The aim is to locate the strain along [1-100] under uniaxial stress for which the density of AlB5N6 (P-62m) comes to 2.45 g/cm³ within 0.01 g/cm³, using PET-OMat-S+D3(BJ) in UPET. Runs are only possible at -4.5, -3, -1.5 and 0 %, so the answer has to come from one of those settings.

Starting at 0 %, the calculation yields 2.43 g/cm³. The value so far is too low, and since stretching a crystal usually lowers its density, the next setting to try is -3 %, which gives 2.48 g/cm³. A linear estimate from the last two results points to roughly -1.2 %. Running at -1.5 %, the nearest setting to that, gives 2.45 g/cm³. That is within the tolerance of the target, so the search stops here.

The table below lists every run from the steps above, in the order they were carried out.

\begin{tabular}{lr}
\hline
strain (\%) & density (g/cm³) \\
\hline
0 & 2.43 \\
-3 & 2.48 \\
-1.5 & 2.45 \\
\hline
\end{tabular}